For SnO (single layer), the biaxial strain in its plane is varied until the band gap reaches 2.5 eV, within 0.1 eV. Each value comes from PBEsol in GPAW. Before these calculations, all structures had been relaxed with PBE. Only the settings 0, +1.5, +3 and +6 % are available for runs.

The search begins at 0 %, with a result of 2.9 eV.

+3 % is tried next and gives 2.5 eV. It was the only direction left, because the first run used an extreme setting and its value was too high.

This matches the target of 2.5 eV within tolerance. The search stops after two runs.